Calculations with LDA in VASP are used to answer one question: at which pressure does Si2GeN4 (R3m) reach a minimum direct gap of 2.77 eV, within 0.01 eV? Only a fixed set of settings can be run: 0, 2.5, 5, 7.5 and 10 GPa.

A first calculation at 0 GPa gives 2.62 eV. The opening run, at one extreme of the settings, fell short of the target. Because of this, only settings on one side are left. We try 2.5 GPa next and obtain 2.66 eV. The last two runs define a straight line. It meets the target at about 9.4 GPa, so we take the nearest setting, 10 GPa. The result is 2.77 eV. We are now within the tolerance, and the search is complete.